The task is to pick from 10 crystals with the half-Heusler structure the one whose volume per atom is 24.76 Å³, to within 0.30 Å³. Each candidate in turn is calculated with r2SCAN+rVV10, using VASP.

We already have the mean atomic mass for all candidates. The table lists it.

| candidate | mean atomic mass (u) |
|---|---|
| NaZnN | 34 |
| VFeBi | 105 |
| LiCdP | 50 |
| LaOF | 58 |
| RuWSi | 104 |
| VCoSi | 46 |
| LiHgAs | 94 |
| TiPtGe | 105 |
| VRuSi | 60 |
| CePdSn | 122 |

A guide for crystals with the half-Heusler structure: when the mean atomic mass is higher, the volume per atom is mostly larger. Earlier results show this.

1. The first calculation, for VCoSi, gives a volume per atom of 12.92 Å³.
2. The value is too low. Next comes CePdSn, whose mean atomic mass is higher, at 122 u. It gives 24.61 Å³.

This is the crystal we looked for.